The task is to find which of 11 crystals that contain hafnium has a Debye temperature of 432 K, within 10 K. The Debye temperature is calculated for one candidate at a time, with SevenNet-0 in SevenNet 0.13.0. The mean atomic mass is already known for every candidate and is listed below:

| candidate | mean atomic mass (u) |
|---|---|
| Hf2SiGeO8 (P2/m) | 49 |
| BaSrHfTiO6 (Pmm2) | 55 |
| Hf2GaC (P6_3/mmc) | 110 |
| HfTa2Si6 (C222) | 79 |
| Hf2PC (P-3m1) | 100 |
| ZrHfC2O8 (I-4m2) | 35 |
| ZrHf4W3C8 (Cm) | 91 |
| SrCaHf2O6 (Amm2) | 58 |
| Hf2N2O (I4/mmm) | 80 |
| Hf2Ta3C5 (C2/m) | 96 |
| BaCaHf2O6 (Pmm2) | 63 |

Earlier results for crystals that contain hafnium show that those with a higher mean atomic mass mostly have a lower Debye temperature, and we use this to guide the choice of the next candidate.

For the first candidate, Hf2N2O, the calculation gives 241 K.

As this falls short, the next choice is ZrHfC2O8, whose mean atomic mass of 35 u is lower, and its result is 553 K.

The result is too high, so we pick BaCaHf2O6, which has a higher mean atomic mass of 63 u. Its calculation gives 439 K.

We have therefore found the crystal in question and can stop here.